### Screening crystals that contain cadmium by minimum direct gap

Among 10 crystals that contain cadmium, we look for a minimum direct gap of 1.28 eV, with a tolerance of 0.05 eV. The minimum direct gap is calculated with r2SCAN+rVV10 in VASP, one crystal after another. All calculations start from structures relaxed with r2SCAN. We already know the mean atomic mass of all candidates. It is listed here.

| candidate | structure | mean atomic mass (u) |
|---|---|---|
| TiCdN2 | P3m1 | 47 |
| Cd4Te3Se | Pmm2 | 114 |
| ZnCdSiGeO6 | R3 | 37 |
| MgCdGe2O4 | Pm | 43 |
| GaInCdSe4 | P222 | 88 |
| Cd3Te2S | Cm | 104 |
| ZnCdSe2 | P-4m2 | 84 |
| Mg2Zn2CdSe5 | I-4m2 | 69 |
| Cd2P3I | C2/c | 74 |
| NaCdSb | P4/nmm | 86 |

The choice is guided by a trend seen in earlier results for crystals that contain cadmium: a higher mean atomic mass mostly means a smaller minimum direct gap.

The first candidate is Mg2Zn2CdSe5, and its minimum direct gap comes out as 1.93 eV. Since the value is too high, we move to GaInCdSe4, which has a higher mean atomic mass (88 u). The result is 1.29 eV. The search ends with GaInCdSe4, which gives 1.29 eV. This took two runs.